**Screening films that contain mercury for a target minimum direct gap**

The 12 films that contain mercury are searched for a minimum direct gap of 2.009 eV, within 0.040 eV, by calculating one candidate at a time with r2SCAN in VASP 6.6.1.

Earlier calculations provide the mean nearest-neighbour distance of every candidate, listed below.

```
candidate          crystal structure    film  mean nearest-neighbour distance (Å)
CdHgS2(100)                   Pmn2_1   6.3 Å                                2.478
K4HgP2(11-20)                   R-3m   5.6 Å                                2.850
Hg3Te2Se(100)                  I-4m2   4.5 Å                                2.691
ZnHgTeSe(11-20)                 P3m1   6.5 Å                                2.507
Cu2HgI4(101)                   I-42m   5.4 Å                                2.553
ZnHgSe2(11-20)                  P3m1   8.3 Å                                2.463
ZnHg2Te3(010)                   Imm2  13.8 Å                                2.702
Cd2HgTe2Se(11-20)               P3m1   6.8 Å                                2.708
ZnHgSeS(11-20)                  P3m1   6.1 Å                                2.362
GaHgSbTe(11-20)                  R3m   8.9 Å                                2.666
Mg3HgSe2S2(11-20)               P3m1   8.3 Å                                2.453
MgHg2Te3(100)                  I-4m2   9.2 Å                                2.773
```

The choice is guided by earlier results for films that contain mercury: where the mean nearest-neighbour distance is larger, the minimum direct gap is mostly smaller. First candidate: ZnHg2Te3(010), giving 0.908 eV. Too low, hence a smaller mean nearest-neighbour distance. ZnHgSeS(11-20), at 2.362 Å, gives 1.992 eV. ZnHgSeS(11-20) meets the target of 2.009 eV with 1.992 eV, after two runs.